The aim of this series is to determine at which biaxial strain in the (010) plane the in-plane stress of Si3GeSn4 (Pmm2) reaches 2.0 GPa, within 0.2 GPa. Calculations with PBE in CP2K 2026.2 are used to answer this. Calculations can be carried out only at the following settings: -2.4, -1.2, +1.2 and +2.4 %.

The initial run was made at −1.2 % and produced −1.3 GPa.

The value obtained so far is too low. Since more stretching needs more tensile stress, the next run was made at +2.4 %, which gives 2.4 GPa.

Since the target falls between the values obtained at −1.2 % and +2.4 %, an intermediate setting, +1.2 %, was chosen next. The result was 1.3 GPa.

The search ends without a setting that satisfies the tolerance. The target of 2.0 GPa falls between the results for the adjacent settings +1.2 % and +2.4 %, and both remain outside the tolerance. Of these, +2.4 % comes closest, giving 2.4 GPa. A straight line between the two results would reach the target at about +2.0 %.